### Finding a crystal with a given Debye temperature among crystals that contain silicon

We search 11 crystals that contain silicon for one with a Debye temperature of 181 K, within 20 K, computing candidates one by one with MACE-MPA-0 in MACE. The candidates and their known mean atomic masses are as follows.

```
candidate,structure,mean atomic mass (u)
W2Si3Ge,I4_1md,87
TaWSiC,R3m,101
AlNi12SiGe2,I4/mmm,57
Ni6Si2Ge,P-62m,53
Ni3IrSi4,R3,60
Cu2HgSiTe3Se,Cm,102
CdSiH2O4,Pm,26
Ba5Si3,I4/mcm,96
HfSiGeSnO8,Pmmm,44
TaCr3Si4,R3,56
Si7SnC8,F-43m,26
```

For crystals that contain silicon, earlier results mostly pair a higher mean atomic mass with a lower Debye temperature. Candidates are picked with this in mind. The first candidate is Ni3IrSi4, with a Debye temperature of 398 K. Above target, so we choose a higher mean atomic mass. W2Si3Ge (87 u) gives 568 K. Contrary to the rule of thumb, W2Si3Ge moved further from the target. Mean atomic mass alone does not decide the outcome, and we carry on. With the result too high, we turn to Cu2HgSiTe3Se, which has a higher mean atomic mass (102 u). Result: 195 K. Here the search ends, since this is the crystal that was looked for.